The target is a maximum zone-centre phonon frequency without LO shift of 218.91 cm⁻¹ within 6.00 cm⁻¹. Candidates are 14 crystals that contain bismuth, calculated successively with PET-OMat-S in UPET. Earlier calculations give the mean nearest-neighbour distance of each candidate:

```
candidate              mean nearest-neighbour distance (Å)
Na2Bi2SeS3 (Imm2)                                    2.836
GaPt2Bi (Pmmn)                                       2.644
RbBiSe2 (R-3m)                                       3.117
DyPtBi (half-Heusler)                                2.918
SmBiTe (P4/nmm)                                      3.207
LaBi (rock salt)                                     3.331
GeBi2Te3Se (Imm2)                                    2.826
TiNiBi2Te6 (R3)                                      2.792
Mn3GaFe3Bi (P-6m2)                                   2.546
Li4CuAgBi2 (R3m)                                     2.846
CaCuBi (P6_3mc)                                      2.869
AlGaBi2 (P3m1)                                       2.796
BiSb3Te4Se2 (Cm)                                     2.976
Sc2TlBi3 (P-6m2)                                     3.059
```

Guided by earlier results, in which crystals that contain bismuth with a larger mean nearest-neighbour distance mostly show a lower maximum zone-centre phonon frequency without LO shift, the search proceeds accordingly.

1. The calculation begins with SmBiTe and yields 119.23 cm⁻¹.
2. The value is too low. CaCuBi, with a smaller mean nearest-neighbour distance (2.869 Å), gives 206.72 cm⁻¹.
3. A straight line through the last two results puts the target at a mean nearest-neighbour distance of about 2.822 Å. Of the remaining candidates, GeBi2Te3Se (2.826 Å) comes nearest and gives 221.67 cm⁻¹.

This crystal fulfils the requirement, and the search is complete after three runs.